The goal is an in-plane stress of 1.3 GPa for MgSiO3 (Cm), within 0.3 GPa. The setting varied is the biaxial strain in the (100) plane. Calculations use rigid-ion Morse in LAMMPS. Runs are possible only at the following settings: -1.5, -0.75, +0.75 and +1.5 %.

Run one uses +1.5 %. It yields 2.4 GPa.

The value so far is too high. Since more stretching needs more tensile stress, the next setting is taken from the side this points to. That setting is +0.75 %. It gives 1.2 GPa. The result is close enough to the target. The search finishes after two runs.